# Matching a target lattice parameter b in HgS (Pnma) by varying the share of S replaced by Se

This search looks for the share of S replaced by Se that brings the lattice parameter b of HgS (Pnma) to 6.45 Å, with a tolerance of 0.01 Å, using r2SCAN+D3(BJ) calculations run in VASP. The available settings for this search are 0, 25, 50, 75 and 100 %, so the answer has to be taken from these alone.

The first run, at 0 %, gives 6.41 Å.
With the first run at the extreme setting and its value too low, there is no room to move outward. The search proceeds with 25 % and obtains 6.46 Å.
The search is therefore complete after two runs.